**A search of point defects in crystals that contain nitrogen for a given maximum gap near the Fermi level**

Task: find which of 10 point defects in crystals that contain nitrogen has a maximum gap near the Fermi level of 2.307 eV, within 0.100 eV. Maximum gap near the Fermi level is calculated one candidate at a time with PBEsol in Quantum ESPRESSO. The table lists the distance to the site's neighbours of every candidate, taken from earlier calculations.

| candidate | crystal structure | defect | mean distance to neighbours (Å) |
|---|---|---|---|
| LaBN2 | P-1 | S-doped, cell of 24 atoms | 1.823 |
| GaAl3N4 | Pm-3m | O-doped, cell of 32 atoms | 2.121 |
| AlB2N3 | P3m1 | 6.25% Si | 1.752 |
| LiH2N | I-4 | 25% C | 1.122 |
| GeSn5N8 | F-43m | 5% Sb | 2.030 |
| ScAlN2 | P-3m1 | Cd-doped, cell of 48 atoms | 2.242 |
| SiN2 | Pa-3 | Al-doped, cell of 24 atoms | 1.969 |
| YGa3N4 | P3m1 | In-doped, cell of 32 atoms | 2.142 |
| CuCSN | P6_3mc | Zn-doped, cell of 32 atoms | 1.974 |
| SiGe5N8 | R-3m | Ga-doped, cell of 28 atoms | 1.929 |

Among point defects in crystals that contain nitrogen, a larger distance to the site's neighbours has mostly gone with a smaller maximum gap near the Fermi level in earlier results. The search uses this to choose candidates.

1. The first candidate is In-doped YGa3N4, with a maximum gap near the Fermi level of 1.435 eV.
2. The value is too low. Ga-doped SiGe5N8, whose distance to the site's neighbours is smaller at 1.929 Å, gives 2.277 eV.

Ga-doped SiGe5N8 meets the target with 2.277 eV, after two runs.